We seek the pressure at which AlB2N3 (Cm) has a mean nearest-neighbour distance of 1.5033 Å, to within 0.0007 Å, and we use LDA in CP2K 2026.2 to find it. The calculations cover only the settings 0, 3, 6 and 12 GPa.

The search opens with a run at 0 GPa. It yields 1.5074 Å. So far the value is too high. Given that pressure usually brings the atoms closer together, the search turns to 6 GPa, where the calculation yields 1.4995 Å. A straight line through the last two runs reaches the target at about 3.1 GPa. The nearest available setting is 3 GPa, and it gives 1.5033 Å. With this value inside the tolerance, the search stops. It takes three runs in all.